Question: which of the 9 crystals that contain phosphorus has a bulk modulus of 46 GPa, within 4 GPa? The bulk modulus is calculated with PET-OMAD-S in UPET 0.3.1, one candidate at a time. For each candidate, the formation energy is already available from earlier calculations:

| candidate | formation energy (eV/atom) |
|---|---|
| AlGa2In3P6 (C222) | −0.31 |
| Al5GaPN5 (P3m1) | −1.13 |
| AlGa2In5P8 (Pm) | −0.28 |
| Al5AsP4 (Imm2) | −0.54 |
| Ga7Sb3P4 (R3) | −0.25 |
| In4Sb3P (Cm) | −0.07 |
| Nb4AsP3 (Cm) | −1.00 |
| Ga2BP3 (I-4m2) | −0.24 |
| Al7InSb2As2P4 (Cm) | −0.34 |

Among crystals that contain phosphorus, a higher formation energy has mostly gone with a lower bulk modulus in earlier results. The choice of candidate follows this trend. Run 1, AlGa2In5P8: 69 GPa. Since the last result is too high, the next candidate has a higher formation energy: In4Sb3P, at −0.07 eV/atom, giving 46 GPa. The result matches the target 46 GPa, so this is the crystal looked for. The search stops after two runs.